**Finding the biaxial strain in the (010) plane that gives Ti3WO8 (C222) the maximum atomic spin moment we want**

At which biaxial strain in the (010) plane does Ti3WO8 (C222) reach a maximum atomic spin moment of 0.33 μB, within 0.01 μB? We answer that by running PBEsol calculations in VASP 6.6.1. The runs are limited to -3, -1.5, 0, +1.5 and +3 %, with nothing in between.

We start at +3 % and get 0.19 μB. Too low on the first try, and that was at the end of the range, so there is nothing further in that direction. We go to +1.5 %, which comes out at 0.26 μB. If you draw a straight line through the last two points, it reaches the target near 0.0 %. So we go to 0 %, the closest available, and get 0.33 μB. That lands inside the tolerance around the target of 0.33 μB, so we stop.